Lattice parameter c of AlCd3Ni3As (Pmm2) as a function of pressure

At which pressure does the lattice parameter c of AlCd3Ni3As (Pmm2) come to 4.0413 Å, within 0.0030 Å? Runs with PET-OMat-S in UPET were made to find out. Only the settings 0, 2.5, 5 and 7.5 GPa were available for the runs.

The run at 0 GPa came first and gave 4.0769 Å.

The value so far was too high. Since pressure usually shortens the lattice parameters, the next run used 5 GPa, which gave 4.0395 Å.

That met the target of 4.0413 Å within the tolerance, so the search stopped.

By interpolation, 4.0413 Å itself corresponded to about 4.76 GPa.